Calculations with PBE in Quantum ESPRESSO determine the biaxial strain in the (010) plane that brings the effective hole mass of TiSi3O8 (C2/m) to 1.577 mₑ within 0.010 mₑ. Runs are possible only at 0, +0.75, +1.5 and +2.25 %.

The first run, at 0 %, gives 1.520 mₑ. +0.75 % is tried next, as the first run, made at the outermost setting, came out too low and left settings on one side only. Result: 1.582 mₑ. The search is complete after two runs, as this result lies within tolerance. Interpolating between runs gives about +0.690 % for exactly 1.577 mₑ.